### Choosing one of the ruthenium vacancies by its defect formation energy

Among 8 ruthenium vacancies, I searched for the one whose defect formation energy is 3.14 eV, with a tolerance of 0.06 eV. I calculated the defect formation energy for each candidate in turn using LDA in VASP.

Earlier calculations give the outward shift of the neighbours for every candidate. I list them below.

```
candidate  crystal structure                                                defect  mean outward shift of neighbours (Å)
CoIrRu                  P3m1                          Ru vacancy, cell of 26 atoms                                 -0.01
Ru2B3               P6_3/mmc                          Ru vacancy, cell of 39 atoms                                 -0.08
SrRuO3                  Cmcm                          Ru vacancy, cell of 29 atoms                                  0.24
AlRu3                  Fm-3m  Ru vacancy (next to 4 Al and 4 Ru), cell of 31 atoms                                 -0.20
TaNbRu6               P4/mmm  Ru vacancy (next to 4 Nb and 8 Ru), cell of 31 atoms                                 -0.01
RuSi                   P2_13                          Ru vacancy, cell of 31 atoms                                 -0.07
NbAlRu2               P4/mmm                          Ru vacancy, cell of 31 atoms                                 -0.04
NiRu                    R-3m                          Ru vacancy, cell of 31 atoms                                 -0.04
```

For ruthenium vacancies, earlier results suggest that the defect formation energy is mostly higher when the outward shift of the neighbours is larger. I used this rule to pick candidates.

My first calculation was for the Ru vacancy in NiRu, with a result of 1.67 eV. Because the result was too low, I looked for a larger outward shift of the neighbours and chose the Ru vacancy in SrRuO3 at 0.24 Å. I got 3.14 eV. The calculation for the Ru vacancy in SrRuO3 gave 3.14 eV, which is close enough to 3.14 eV. In total I needed two runs.